The question addressed here is at which thickness of a film with (11-20) faces the ionisation energy of CdTe (wurtzite) reaches 5.68 eV, within 0.01 eV, and calculations with GPAW at the r2SCAN level are used to answer it. In practice this question can only be addressed at 6.9, 9.2, 11.5 and 13.8 Å, since these are the only settings at which runs are possible.

At 11.5 Å, the initial calculation yields 5.62 eV.

This value is too low, and since a single run cannot show which direction to take, a second run is made at 9.2 Å, giving 5.68 eV. Since this meets the target of 5.68 eV within the tolerance, the search ended here, having required two runs in all.